**How the pressure controls the minimum direct gap of LiBr (rock salt)**

Using GPAW 26.7.0 and PBE+D3(BJ), we look for the pressure at which the calculated minimum direct gap of LiBr (rock salt) equals 5.36 eV, allowing a deviation of 0.01 eV. You are limited to the settings 0, 0.5, 1 and 1.5 GPa, and no runs can be made at values in between.

As a starting point we take 1.5 GPa, and the result is 5.45 eV. Since the first run already sat at an end of the range and came out too high, the search can only move the other way. 1 GPa gives 5.38 eV. Since the last step helped but fell short, we take a further step to 0.5 GPa. The result is 5.31 eV. The search ends without a match. The neighbouring settings 0.5 GPa and 1 GPa give results on either side of the target of 5.36 eV, but neither falls within the tolerance. The closer of the two is 1 GPa, with 5.38 eV, and a straight line between the two results would reach the target at about 0.86 GPa.